# Finding a crystal with a given Young's modulus among crystals that contain lanthanum

Here we search for a Young's modulus of 174.8 GPa, within 8.0 GPa, among 13 crystals that contain lanthanum. Candidates are calculated one at a time with PET-OMAD-S in UPET.

The following table shows the mean nearest-neighbour distance for all candidates, known from earlier calculations.

```
candidate   structure  mean nearest-neighbour distance (Å)
LaPdPb2        P4/mmm                                3.261
LaYRu6B4       P6/mmm                                2.309
LaPb3      Cu3Au type                                3.468
LaCdGe         P6_3mc                                2.815
LaAuBiSb         Pmm2                                3.079
LaSc3As4        Pm-3m                                2.823
LaSc2N3         P-3m1                                2.324
K3LaY2Te6        C2/m                                3.176
LaY4Mg5        P4/mmm                                3.268
LaY            P4/mmm                                3.481
KLaAsCl           R3m                                3.039
La4P3Te         Pm-3m                                3.054
LaIn2N3         P-3m1                                2.388
```

We pick candidates with one trend in mind. In earlier results for crystals that contain lanthanum, a larger mean nearest-neighbour distance mostly came with a lower Young's modulus.

The first candidate is K3LaY2Te6, and its Young's modulus comes out as 38.1 GPa.

Too low. Next is LaIn2N3, whose mean nearest-neighbour distance is smaller, at 2.388 Å. Its result is 237.1 GPa.

The value is too high, so we choose LaCdGe, which has a larger mean nearest-neighbour distance of 2.815 Å. The calculation gives 92.8 GPa.

This is where the search stops without a match. Going by the results so far and the rule we used to pick candidates, the crystal we want should have a mean nearest-neighbour distance between 2.388 Å and 2.815 Å. None of the untried candidates falls in that window. The closest we got was LaIn2N3, with 237.1 GPa.